## Searching among crystals of space group P4/mmm for a chosen shear modulus

The task is to find, among 12 crystals of space group P4/mmm, a crystal with a shear modulus of 28.67 GPa, within 6.00 GPa. We calculate the shear modulus for one candidate after another, with PET-OMAD-S in UPET.

The following table gives the mean nearest-neighbour distance for each candidate, as obtained in earlier calculations.

```
candidate   mean nearest-neighbour distance (Å)
NbRhIr2                                    2.74
Rb2BrCl                                    3.35
Cs2InAuBr6                                 2.90
Ge5As3                                     2.66
Ti2AlRu                                    2.67
Sr2CaBiN                                   2.72
TiZnIr2                                    2.63
Y2CdHg                                     3.18
Cs2CuSbBr6                                 2.86
AlCuAg2                                    2.75
NaAgCl2                                    2.74
HfTiN2                                     2.18
```

In earlier results for crystals of space group P4/mmm, crystals whose mean nearest-neighbour distance is larger mostly have a shear modulus that is lower. This gives us a reasonable order in which to try the candidates.

Our starting candidate is Rb2BrCl. Its shear modulus turns out to be 7.64 GPa. Since the value is too low, the next candidate should have a smaller mean nearest-neighbour distance. We take Y2CdHg, with 3.18 Å, which gives 25.86 GPa. This is close enough to the target, so we have found the crystal in question.